The target is a density of 4.849 g/cm³ for ScMn2CuS4 (P4/mmm), with a tolerance of 0.020 g/cm³. We vary the pressure and calculate each setting with MACE-MPA-0 in MACE. Keep in mind that calculations can be run only at 0, 2, 4 and 8 GPa, so the answer has to be one of these settings.

At 0 GPa, the first calculation gives 4.383 g/cm³. The result so far is too low, and pressure raises the density. On that basis the search continues with 4 GPa, which returns 4.647 g/cm³. The last two points, joined by a straight line, suggest about 7.1 GPa. We take the nearest available setting, 8 GPa, which gives 4.854 g/cm³. That is within tolerance: 8 GPa gives 4.854 g/cm³, against a target of 4.849 g/cm³.

The table below lists all of the runs described above, in the order in which they were made.

```
pressure (GPa),density (g/cm³)
0,4.383
4,4.647
8,4.854
```